## A screen of crystals of space group P4/mmm for a chosen density

The task was to find a crystal with a density of 8.590 g/cm³, within 0.200 g/cm³, among 11 crystals of space group P4/mmm. Calculations used r2SCAN in the unnamed code, one crystal after another.

The table below lists the known mean atomic mass of each candidate.

| candidate | mean atomic mass (u) |
|---|---|
| Ca2Cr2O5 | 29 |
| SrCaO2 | 40 |
| CsLiZnF4 | 40 |
| AlCoAg2 | 75 |
| Sc2Ga8Cu | 65 |
| CuMo | 80 |
| Sr2HfTaO6 | 63 |
| TaRhW2 | 163 |
| Zr4CN3 | 52 |
| NbWGe4 | 95 |
| ZrTiN2 | 42 |

For crystals of space group P4/mmm, earlier data linked mean atomic mass and density. A higher mean atomic mass mostly came with a higher density. That guided which candidate we tried.

First came Ca2Cr2O5. Its density was 4.134 g/cm³. Too low. The next candidate needed a higher mean atomic mass. CuMo had 80 u and gave 9.761 g/cm³. The linear estimate gave a mean atomic mass of about 69 u. Sc2Ga8Cu, at 65 u, was the nearest candidate left. Its result was 6.420 g/cm³. A straight line through the last two results put the target at a mean atomic mass of about 75 u. Of the crystals left, AlCoAg2 came nearest, with 75 u. It gave 8.638 g/cm³. The crystal matched the target. We stopped here.